The aim was to find which of 13 crystals that contain chromium had a volume per atom of 17.628 Å³, within 0.700 Å³. The volume per atom was calculated with PBEsol in VASP 6.6.1, one candidate at a time.

The known values of mean atomic mass for the candidates were:

| candidate | mean atomic mass (u) |
|---|---|
| CrNiPdPt (P2/m) | 103.0 |
| CrGe (P2_13) | 62.3 |
| CrMoC2 (P6_3/mmc) | 43.0 |
| Ti4CrAlN2 (P-6m2) | 37.3 |
| TiCr2MoN4 (P2/m) | 38.0 |
| TaCrTe4 (Cmmm) | 123.9 |
| CrTeO6 (P4/mmm) | 34.4 |
| MnCrP8 (C2) | 35.5 |
| CrFeSb2 (P-3m1) | 87.8 |
| Cr6SiSnB (P-6) | 52.2 |
| MnCrGa (I4mm) | 58.9 |
| CrCdTe2 (R3m) | 104.9 |
| Hf3Ti3Cr2N8 (Immm) | 55.9 |

Earlier results for crystals that contain chromium had shown that those with a higher mean atomic mass mostly had a larger volume per atom. This guided the choice of candidates. The search started with MnCrGa, for which the result was 11.653 Å³. The result fell short of the target, and CrFeSb2, whose mean atomic mass was 87.8 u, was chosen for its higher mean atomic mass. It gave 17.753 Å³. The target was met by CrFeSb2, at 17.753 Å³, after two runs.